The search is for one of 8 crystals of space group C2 with a minimum direct gap of 4.769 eV, give or take 0.100 eV. Each candidate is calculated in turn with LDA in Quantum ESPRESSO. For the geometry, an earlier relaxation with r2SCAN was used.

What we already know is the mean atomic mass of each crystal:

| candidate | mean atomic mass (u) |
|---|---|
| Ga2In3P5 | 63.88 |
| LaYTa2O8 | 59.81 |
| GaIn3Te2Se2 | 103.42 |
| GeC3O8 | 19.72 |
| ZnAlInTe2S2 | 75.21 |
| Si3GeO8 | 23.74 |
| MgZn2CdSi2O8 | 32.26 |
| SnC3O8 | 23.56 |

For crystals of space group C2, earlier results show that mean atomic mass and minimum direct gap tend to move in opposite directions: a higher mean atomic mass mostly means a smaller minimum direct gap. We use this to pick the next candidate.

Our first calculation, for LaYTa2O8, gives 4.119 eV. The value lies below the target. A crystal with a lower mean atomic mass should help, so Si3GeO8 (23.74 u) is next, giving 4.750 eV. That matches the target of 4.769 eV, so this crystal is the one the search was after.